Which of 10 crystals of two elements has a density of 6.105 g/cm³, within 0.300 g/cm³? The density is calculated for one candidate at a time with r2SCAN in the unnamed plane-wave code.

The table lists the known mean atomic mass of every candidate.

| candidate | mean atomic mass (u) |
|---|---|
| K3P (P6_3/mmc) | 37.1 |
| BiSe3 (Cu3Au type) | 111.5 |
| CdS (rock salt) | 72.2 |
| SiO2 (I4/mmm) | 20.0 |
| WSi2 (cubic Laves) | 80.0 |
| ZnS (R3m) | 48.7 |
| YN (rock salt) | 51.5 |
| Ta4C3 (Pm-3m) | 108.5 |
| FeP (rock salt) | 43.4 |
| Mg2Si (antifluorite) | 25.6 |

The choice follows a trend from earlier results for crystals of two elements: where the mean atomic mass is higher, the density is mostly higher as well. The first calculation, for ZnS, gives a density of 4.137 g/cm³. Since the value falls short of the target, we pick CdS, with a higher mean atomic mass of 72.2 u. Its result is 5.909 g/cm³. This crystal is the match, and the search concludes.